The aim is to find the biaxial strain in the (001) plane at which Si3GeO8 (Immm) has a band gap of 3.54 eV, to within 0.02 eV. Runs are made with PBE in FLEUR. Structural relaxation was done first, with PBEsol, and the calculations here were run on the resulting structures. The calculations are limited to 0, +0.75, +1.5 and +2.25 %, and no other settings are possible.

A first calculation at 0 % gives 3.87 eV. First run: extreme setting, value too high. Only the settings on one side remain, so +0.75 % comes next. Result: 3.72 eV. Drawing a straight line through the last two points puts the target near +1.65 %. We run at +1.5 %, the closest setting, and get 3.55 eV. That is close enough to the target 3.54 eV, and the search ends after three runs.